# Locating a crystal with a specified mean nearest-neighbour distance among crystals that contain ruthenium

This search aimed to find, among 8 crystals that contain ruthenium, one whose mean nearest-neighbour distance came within 0.02 Å of 2.05 Å. Each candidate was calculated in turn with SevenNet-l3i5 using SevenNet. The mean atomic mass of each candidate was already known and is listed in the following table.

```
candidate   structure  mean atomic mass (u)
Ca2TiRuO6        I4/m                    33
TaCrRu2N4        P3m1                    61
TiTaNbRu3        Pmm2                   104
Al8CuPtRu6       Pmmm                    68
BaSr2Ru3O9       Cmmm                    51
Co2PtIr2Ru         Pm                   133
RbRu2SbO6      P4/mmm                    51
MgRuSn4        I4/mcm                   100
```

Previous results for crystals that contain ruthenium indicated that the mean atomic mass and the mean nearest-neighbour distance mostly rose together, with a higher mean atomic mass usually meaning a larger mean nearest-neighbour distance. This informed the selection.

1. For the first candidate, Co2PtIr2Ru, the calculation gave a mean nearest-neighbour distance of 2.59 Å.
2. This was too high, so a crystal with a lower mean atomic mass was tried next: Al8CuPtRu6, with a mean atomic mass of 68 u. It gave 2.57 Å.
3. To bring the value down, the search moved to a lower mean atomic mass: BaSr2Ru3O9, with 51 u, gave 2.16 Å.
4. The result was too high. A candidate with a lower mean atomic mass was therefore chosen, Ca2TiRuO6 at 33 u, and it gave 2.06 Å.

With this result the crystal being looked for had been found, after four runs.